Among 16 crystals that contain indium, I search for a formation energy of −0.986 eV/atom within 0.060 eV/atom, using r2SCAN in VASP for one candidate after another. I list below the mean nearest-neighbour distance of each candidate, as known from earlier calculations.

| candidate | mean nearest-neighbour distance (Å) |
|---|---|
| InAgSn2O6 (I-42m) | 2.1146 |
| In4AsP3 (I-42m) | 2.5675 |
| In2Ni (antifluorite) | 2.6715 |
| GaIn3As3P (Pmm2) | 2.5115 |
| Ga2In2SbAs3 (Cm) | 2.5545 |
| Al2InBiP2 (Cm) | 2.4566 |
| Al2In3AsPN3 (Pm) | 2.1263 |
| In2CdSnO6 (P-6m2) | 2.0750 |
| Sc2InPd (F-43m) | 2.9303 |
| Sc4InBAs6 (P3m1) | 2.5183 |
| ZnIn2Te4 (I-4) | 2.7124 |
| InCoSn2 (P-6m2) | 2.6393 |
| In4Ni5Sn (Cm) | 2.5555 |
| YInN2 (P4/mmm) | 2.3961 |
| Sc5AlInN7 (Cm) | 2.1912 |
| TaInAg2O5 (P4mm) | 2.0925 |

In earlier results for crystals that contain indium, the formation energy mostly rises with the mean nearest-neighbour distance, so a larger mean nearest-neighbour distance points to a higher formation energy. I picked candidates on that basis.

I start with Al2InBiP2, whose formation energy comes out at −0.357 eV/atom.

To bring the value down, I pick Sc5AlInN7, with a smaller mean nearest-neighbour distance (2.1912 Å), and get −1.716 eV/atom.

Drawing a straight line through the last two results, I expect the target at a mean nearest-neighbour distance of about 2.3338 Å. YInN2, with 2.3961 Å, is nearest and gives −0.956 eV/atom.

With this result, the search is complete. This is the crystal I was after.